Task for AlIn3O6 (R3): tune the share of In replaced by Ga until the band gap hits 5.75 eV, within 0.10 eV. All runs use G0W0@PBE in VASP 6.6.1. Before these calculations, another method, LDA, relaxes the crystal structures. The setup allows runs at 0, 33.3, 66.7 and 100 % and at no other settings.

Starting point 66.7 %. Result: 4.81 eV. That is too low, and one run does not show which way to go. A second run at 100 % gives 5.75 eV. This meets the target of 5.75 eV, so no further runs are needed.